The aim here is to find the biaxial strain in the (0001) plane at which WMoSe2S2 (P-6m2) has a volume per atom of 17.3 Å³, within 0.1 Å³. The calculations use LDA in GPAW 26.7.0. Runs exist for -4.5, -3, -1.5 and 0 % and for no other settings.

At 0 %, the first result is 18.2 Å³. So far the result is too high. We know that stretching a crystal usually gives it more volume, so the search moves to -1.5 %. That run gives 17.7 Å³. From the last two runs, a linear estimate gives roughly -2.7 %. The next run is at -3 %, the nearest available, and gives 17.3 Å³. Done: -3 % gives 17.3 Å³, which meets the target of 17.3 Å³. In all, the search needed three runs.